Among 11 films with (001) faces, one with an electron affinity of 3.44 eV, within 0.09 eV, is to be found. Candidates are calculated one by one with LDA in CP2K. These calculations start from structures that had already been relaxed with PBE.

The table below lists the band gap for each candidate, taken from earlier calculations.

```
candidate    crystal structure             film  band gap (eV)
AlGaS3(001)               C2/m           13.8 Å           1.24
SiGe6(001)                C2/m  9.2 Å, H-capped           0.77
MgTiO3(001)               C2/m            5.9 Å           3.35
AgCl(001)            rock salt           16.8 Å           0.65
Si2Ge(001)                C2/m  4.5 Å, H-capped           1.74
Ge(001)               P4_32_12  7.1 Å, H-capped           1.44
Si(001)                   Ia-3  6.7 Å, H-capped           0.71
KSbSe2(001)               P2/c           18.8 Å           0.96
PbSeO3(001)             P2_1/m           12.8 Å           3.11
ZrTiO4(001)               P2/c            5.2 Å           2.85
Na2SO4(001)               Fddd           12.5 Å           4.42
```

Among films with (001) faces, a larger band gap mostly goes with a smaller electron affinity, according to earlier results. This helps us choose the next candidate.

A calculation for KSbSe2(001) comes first and yields 4.13 eV. This is too high, so we turn to a crystal with a larger band gap: Ge(001), with 1.44 eV. It gives 3.39 eV. Since this crystal meets the target, the search is finished after two runs.